# Search over share of Ge replaced by Si for a target volume per atom of Ge3N4 (I-43d)

The share of Ge replaced by Si giving a volume per atom of 9.9 Å³ ± 0.1 Å³ for Ge3N4 (I-43d) is sought. Runs are made with PBEsol in VASP 6.6.1. Calculations can be carried out at 0, 16.7, 50, 83.3 and 100 % and at no other settings.

At 50 %, 10.4 Å³ is obtained. Result too high. A second setting, 0 %, is tested to fix the direction. It gives 11.3 Å³. By a straight line through the two latest results, the target lies at about 78 %. The run at 83.3 %, nearest to it, gives 9.9 Å³. This falls within the tolerance, so no further settings were tried.